We look for an ionisation energy of 6.099 eV, within 0.050 eV, among 12 films that contain aluminium. Each candidate is calculated in turn with LDA in GPAW. Before these calculations, the structures had been relaxed with PBE.

Here are the band gaps of all candidates, taken from earlier calculations.

| candidate | crystal structure | film | band gap (eV) |
|---|---|---|---|
| AlGa2As3(010) | Imm2 | 6.1 Å | 0.315 |
| AlGaSbAs(11-20) | R3m | 10.6 Å | 0.531 |
| AlN(110) | zinc blende | 7.8 Å | 2.281 |
| AlGaInAs3(11-20) | P3m1 | 6.3 Å | 0.448 |
| AlGa2P3(11-20) | P3m1 | 7.8 Å | 1.247 |
| AlH3(010) | Pnnm | 3.7 Å | 2.859 |
| VAlO4(100) | I-4m2 | 3.7 Å | 2.720 |
| AlGaPN(11-20) | P3m1 | 5.3 Å | 0.877 |
| InAlSb2(11-20) | R3m | 9.1 Å | 0.864 |
| Al2GaP3(100) | I-4m2 | 5.8 Å | 0.432 |
| Al3Ga2As5(100) | Imm2 | 6.1 Å | 0.317 |
| YSc2AlN4(110) | – | 10 Å, Al at the surface | 0.329 |

To choose among the candidates, we use what earlier results show for films that contain aluminium: a larger band gap mostly comes with a higher ionisation energy.

First calculated: Al2GaP3(100), giving 5.753 eV.

The result is too low. We move to a crystal with a larger band gap, InAlSb2(11-20) (0.864 eV), which gives 4.822 eV.

The result for InAlSb2(11-20) moved away from the target, against the rule of thumb. So band gap alone does not settle it, and the search goes on. Since the value lies below the target, we take AlN(110), whose band gap is larger at 2.281 eV. Its result is 5.749 eV.

Through the last two results a straight line suggests a band gap near 2.816 eV. AlH3(010), at 2.859 eV, is the nearest of the remaining candidates and gives 6.113 eV.

Since this lies within the tolerance, the search ends with this crystal.